**In search of the right share of N replaced by C: the formation energy of Ta2N (P-31m)**

At which share of N replaced by C does the formation energy of Ta2N (P-31m) reach −0.6746 eV/atom, within 0.0300 eV/atom? Calculations with PBEsol in VASP are used to answer this question. Within this study, a crystal can be computed at 0, 33.3, 66.7 and 100 % only.

The search begins at 100 %, where the result is −0.6133 eV/atom. With the extreme setting of the first run giving too high a result, every remaining candidate lay on a single side of it. Of these, 33.3 % was tried next, and the calculation returned −0.9431 eV/atom. The results at 33.3 % and 100 % bracket the target. A run at 66.7 %, which lies between them, yields −0.7787 eV/atom. This search finds no suitable setting. The results for the neighbouring settings 66.7 % and 100 % enclose −0.6746 eV/atom, though neither comes within the tolerance. The nearer result belongs to 100 %, at −0.6133 eV/atom, and a linear interpolation between the pair meets the target at about 88 %.